**The mean nearest-neighbour distance of ScAl2GaN4 (Cm) as a function of strain along [010] under uniaxial stress: work so far**

Using r2SCAN in VASP, we search for the strain along [010] under uniaxial stress that brings the mean nearest-neighbour distance of ScAl2GaN4 (Cm) to 1.9083 Å, accepting any result within 0.0005 Å. The setup allows runs at -4.5, -3, -1.5 and 0 % only, and nothing in between.

Our first calculation was done at 0 %. It gives 1.9194 Å. Our current value was too high. Physics helps here: stretching a crystal usually moves its atoms apart. That fixes the side of the next setting, -3 %, and the run there gave 1.9124 Å. Taking a straight line through the last two runs, we expect the target near -4.8 %. The run at -4.5 %, the nearest setting available, gives 1.9086 Å. That meets the target of 1.9083 Å within the tolerance, which ends the search after three runs.

Here is the full list of runs described in this section, in the order in which they were carried out.

```
strain (%)  mean nearest-neighbour distance (Å)
0                                        1.9194
-3                                       1.9124
-4.5                                     1.9086
```